For MgTi4O8 (R-3m), the aim is a mean nearest-neighbour distance of 2.0243 Å, within 0.0006 Å, and the quantity to be varied is the biaxial strain in the (0001) plane. The calculations were carried out at the MACE-MPA-0 level in MACE 0.3.16. Calculations are, however, available only at 0, +0.5, +1 and +1.5 %, so the answer must be drawn from these settings alone.

Starting at 0 %, one obtains 2.0164 Å. Because stretching a crystal usually moves its atoms apart, a value that is too low indicates which side of the range to explore. The next run, at +0.5 %, yields 2.0203 Å.

A linear estimate from the last two points places the target near +1.01 %, so the next run is at +1 %, the closest setting available. It gives 2.0244 Å. With the target met to within the tolerance, nothing further is required.

For reference, every run is gathered in the following table, arranged in the order in which it was made.

```
strain (%)  mean nearest-neighbour distance (Å)
0                                        2.0164
0.5                                      2.0203
1                                        2.0244
```